The goal is a change in volume per atom of −8.012 % for CsCrP2Se7 (C2), give or take 0.400 %. The question is what pressure gets there. We use PBE calculations in VASP 6.6.1 to find out. Runs were possible at a fixed set of settings only. These were 0.5, 1, 1.5 and 2 GPa.

We start at 2 GPa. The result is −13.021 %. With 1.5 GPa, the value is −10.832 %. This setting comes next because the first run, at one end of the range, gave a value that was too low. Only one side was left to try. A linear estimate from the last two results points to about 0.86 GPa. We run the closest setting, 1 GPa, and get −8.151 %. This is close enough to the target of −8.012 %. The search stops after three runs.